At which strain along the line at right angles to a shortest lattice vector under uniaxial stress does the minimum direct gap of W2MoSe3S3 (single layer) reach 1.693 eV, within 0.008 eV? This is answered here by calculations with PBE in GPAW with local orbitals. All structures were first relaxed with PBEsol. Only then were the listed properties calculated, with a different method. For this question, results exist at -1.2, 0, +1.2 and +2.4 % only.

The search starts at 0 %, and the value there is 1.757 eV. Since the result is too high and a single run gives no direction, the next calculation is at +2.4 %. The result is 1.639 eV.

The last two results, joined by a straight line, reach the target at about +1.3 %. Taking the nearest available setting, +1.2 %, gives 1.698 eV. This is within the tolerance, so the search ends here.